Which of 11 films that contain phosphorus has a work function of 4.431 eV, within 0.030 eV? To find out, the work function is calculated with r2SCAN in the unnamed plane-wave code, one candidate at a time.

The following table lists the mean nearest-neighbour distance of the candidates, known from earlier calculations.

```
candidate	crystal structure	film	mean nearest-neighbour distance (Å)
HfP(11-20)	P6_3/mmc	5.4 Å	2.486
Hf4BiAsP2(11-20)	P-6m2	7.5 Å	2.570
Nb2As3P(010)	Cm	10.0 Å	2.536
Ca2Mg3Cu20P10(001)	–	9 Å, Ca at the surface	2.316
MoP(11-20)	NiAs type	12.9 Å	2.391
CuP2(110)	P2_1/c	10.6 Å	2.224
Ta2AsP(11-20)	P-6m2	5.0 Å	2.531
LaNi2P2(100)	I4/mmm	5.9 Å	2.354
YP5(001)	P2_1/m	5.2 Å	2.244
Sc2BiP(11-20)	P6_3/mmc	9.4 Å	2.675
InB3Sb2P2(11-20)	R3m	5.6 Å	2.114
```

Within films that contain phosphorus, earlier results link a larger mean nearest-neighbour distance to a smaller work function in most cases. That link steers the choice.

1. For InB3Sb2P2(11-20), the first candidate, the result is 5.116 eV.
2. The result is too high. Aiming lower, we pick a candidate with a larger mean nearest-neighbour distance, namely MoP(11-20) with 2.391 Å, and obtain 4.594 eV.
3. A straight line through the last two results puts the target at a mean nearest-neighbour distance of about 2.477 Å. Of the crystals left, HfP(11-20) comes nearest, at 2.486 Å, and gives 4.059 eV.

The search ends without a match. Going by the results so far and the rule that steered the search, the crystal sought should have a mean nearest-neighbour distance between 2.391 Å and 2.486 Å, yet none of the untried candidates falls in that range. The closest result came from MoP(11-20), at 4.594 eV.